Screening of crystals of space group P-6m2 for a target Debye temperature

For 16 crystals of space group P-6m2, the Debye temperature is computed one by one with MACE-MPA-0 using MACE 0.3.16, until a value of 661.9 K within 20.0 K is found. The mean nearest-neighbour distance of each candidate is known from earlier calculations and is listed in the following table.

```
candidate   mean nearest-neighbour distance (Å)
RuMo3N4                                   2.147
Ta3Nb5N8                                  2.223
AlCu6Rh                                   2.596
CdAu2Ru2Ge                                2.664
Sc2ZnGeO6                                 1.947
NbNi6Mo                                   2.551
TiCrAlC                                   2.204
VMo2N3                                    2.136
Cd4As2Se                                  2.615
CaCdAsCl                                  2.712
Zn3Au                                     2.698
Y2Te2S                                    2.928
In2CO                                     2.275
Co2NiPd                                   2.516
NiAgIr6                                   2.690
Y2Se2S                                    2.790
```

Among crystals of space group P-6m2, those with a larger mean nearest-neighbour distance have mostly been found to have a lower Debye temperature. The choice is guided accordingly.

A first calculation is made for VMo2N3, giving 712.4 K.

Too high a value calls for a larger mean nearest-neighbour distance, and TiCrAlC, with 2.204 Å, is calculated next, yielding 673.2 K.

The search is ended here, since this crystal is the one sought. It was found after two runs.